### Finding the biaxial strain in the (110) plane at which ZrN (rock salt) reaches a wanted Fermi velocity

This search targets a Fermi velocity of 10.111 ×10⁵ m/s (within 0.010 ×10⁵ m/s) for ZrN (rock salt), varying the biaxial strain in the (110) plane. All runs use r2SCAN in the unnamed plane-wave code. Runs can be performed at 0, +1.5, +3 and +4.5 %, but not at any intermediate setting.

Our first run is at 0 % and gives 10.386 ×10⁵ m/s.

The first run used an end setting of the range and gave a value that is too high, so only settings on one side remain. We therefore continue with +1.5 %, which gives 10.112 ×10⁵ m/s. This is within the tolerance, so the search ends here after two runs.